For VMoTe2S2 (P3m1), the uniaxial stress depends on strain along [1-100] under uniaxial stress. The aim is a value of −2.25 GPa, within 0.20 GPa. The calculations are done with PBE+D3(BJ) in the unnamed code. The settings at which a calculation may be performed are restricted to -1.5, -0.75, +0.75 and +1.5 %.

The first run is at +0.75 %. It gives 1.08 GPa. So far the result was too high. It is known that more stretching needs more tensile stress. That pointed to −0.75 % as the next setting. The run gave −1.13 GPa. The last two runs give a straight line. That line hits the target at roughly −1.51 %. So the next run is at −1.5 %. It yields −2.29 GPa. The value is close enough to the target. No further runs are needed.